**Determination of the biaxial strain in the (100) plane at which TiTaN (P4/nmm) attains a specified volume per atom**

The biaxial strain in the (100) plane at which the volume per atom of TiTaN (P4/nmm) reaches 12.826 Å³, within 0.010 Å³, is sought. It is determined by calculations with PBE in VASP. The available settings are restricted to -1, -0.5, 0, +0.5 and +1 %.

The initial run is carried out at 0 % and gives 12.754 Å³. Because stretching a crystal usually gives it more volume, a value that is too low indicates on which side the search should continue. Accordingly, +0.5 % is tried next, and 12.826 Å³ is obtained. Agreement with the target within the tolerance is reached, and the search is closed, two runs having been made.